We look for the thickness of a film with (100) faces at which ZrSi (Pnma) has a mean nearest-neighbour distance of 2.5650 Å, within 0.0010 Å, and run PBE calculations in VASP 6.6.1 to find it. Only 3.5, 7, 10.5 and 14 Å are available as settings for the runs.

At 7 Å, the first calculation yields 2.5684 Å.

Since the value is too high and one point gives no direction, we add a run at 3.5 Å, which yields 2.5653 Å. That is within the tolerance, so no further runs are needed.